At which biaxial strain in the (010) plane does the density of V2MnO6 (C2/m) reach 4.311 g/cm³, within 0.009 g/cm³? We answered this with calculations using PBEsol in VASP 6.6.1. Calculations are available only at -3, -2, -1 and 0 %, so the answer is limited to these settings.

The search began at −2 %, where the value is 4.435 g/cm³.

Given that stretching a crystal usually lowers its density, a value that is too high points toward 0 %, and the run there gave 4.314 g/cm³.

The target, 4.311 g/cm³, is thus reached within the tolerance after two runs, and the search ends.